**Choosing the biaxial strain in the (0001) plane that gives GaAlN2 (P3m1) its target density**

The density of GaAlN2 (P3m1) is to be brought to 4.564 g/cm³, within 0.010 g/cm³, by choosing the biaxial strain in the (0001) plane. Each run is a PET-OMat-S calculation in UPET. Calculations can only be run at the following settings: -2, -1, 0, +1 and +2 %.

We start at 0 % and obtain 4.629 g/cm³. The current result is too high. Given that stretching a crystal usually lowers its density, +2 % is the sensible next choice, and it yields 4.489 g/cm³. A linear estimate from the last two runs puts the target near +0.9 %. We take the closest setting, +1 %, and obtain 4.557 g/cm³. This is within the tolerance of the target, so the search ends here.